Which of 11 crystals of three elements has a band gap of 3.48 eV within 0.10 eV? Candidates are calculated one at a time with RPBE in GPAW. Before these calculations, all structures had been relaxed with PBE. The mean atomic mass of each candidate is already known and is listed below.

| candidate | structure | mean atomic mass (u) |
|---|---|---|
| Al3Sb2P | I-4m2 | 59.24 |
| HfSnO4 | Cmmm | 60.20 |
| LaScO3 | P3m1 | 46.37 |
| CdSnO2 | Pm | 65.78 |
| Ge2Sn5C3 | P3m1 | 77.48 |
| TiNiSi | Pnma | 44.88 |
| Al3InO6 | R3 | 29.18 |
| TiMoC | P3m1 | 51.94 |
| ZrTiSi2 | Pmn2_1 | 48.82 |
| LaAlO3 | cubic perovskite | 42.78 |
| Ga2SbAs | P-4m2 | 84.03 |

Among crystals of three elements, mean atomic mass and band gap mostly move in opposite directions in earlier results: a higher mean atomic mass goes with a smaller band gap. The search uses this.

1. Starting with CdSnO2, the calculated band gap is 0.16 eV.
2. The last value is too low. Moving to a lower mean atomic mass, the next candidate is Al3InO6, with 29.18 u. It gives 3.60 eV.
3. Since the value exceeds the target, LaAlO3 is chosen next for its higher mean atomic mass of 42.78 u. Result: 3.56 eV.

This crystal meets the target of 3.48 eV within tolerance. The search ends after three runs.